The goal is the thickness of a film with (11-20) faces at which Cd2TeSe (P3m1) has a band gap of 3.0 eV, to within 0.1 eV. Runs use HSEsol in VASP 6.6.1. All calculations start from structures relaxed with LDA. Runs are only possible at the settings 4.4, 6.6, 8.8 and 11 Å.

The search begins at 8.8 Å, with a result of 2.4 eV. The result lies below the target. To find the direction, a second run at 4.4 Å follows, giving 3.0 eV. This is within the tolerance, so the search ends.